The task is to find the share of N replaced by P that brings the lattice parameter c of TaW2CN2 (Cm) to 5.89 Å, within 0.01 Å. Each run uses SevenNet-l3i5 in SevenNet. Only the settings 0, 8.33, 16.67 and 25 % are available for this search.

The initial setting is 8.33 %, and the result is 5.85 Å. The result lies below the target. A second run at 0 % shows the direction and gives 5.82 Å. By a linear estimate from the last two runs, the target lies at about 19.4 %. At the nearest setting, 16.67 %, the result is 5.89 Å. This meets the target of 5.89 Å within the tolerance, so no further run follows.